We have 10 crystals of space group R3 to choose from. We want one with a minimum direct gap of 3.97 eV, give or take 0.20 eV. Each candidate is calculated in turn with HSE06 in VASP. Before these calculations, the structures had been relaxed with PBE.

The mean atomic mass is already known for every candidate. Here it is:

```
candidate,mean atomic mass (u)
MgCdSn2O6,47
CaSc2ZrO6,32
Ga6SbAs4P,73
MgCdPb2O6,65
GaBi3O6,79
Y2Sc3GaN6,39
ScFe2BiO6,46
Na3TaH6O7,22
LaScBi2O6,70
Mg2GeSnO6,34
```

To choose, we use what earlier results show for crystals of space group R3. Those with a higher mean atomic mass mostly have a smaller minimum direct gap.

Our first calculation is for Ga6SbAs4P. It gives 0.98 eV. The result is too low. We move to a lower mean atomic mass and take Mg2GeSnO6 (34 u). It gives 4.81 eV. From the last two results, a straight line points to a mean atomic mass of roughly 43 u. We take ScFe2BiO6, with 46 u, as the closest. It gives 3.01 eV. A linear estimate through the last two points gives a mean atomic mass of about 40 u. Among the remaining crystals, Y2Sc3GaN6 is nearest (39 u). We get 3.19 eV. After four runs, the search stops here without a match. The results so far, read together with the rule that guided the search, put the wanted mean atomic mass between 34 u and 39 u. None of the untried candidates falls in that range. The closest result was for Y2Sc3GaN6, at 3.19 eV.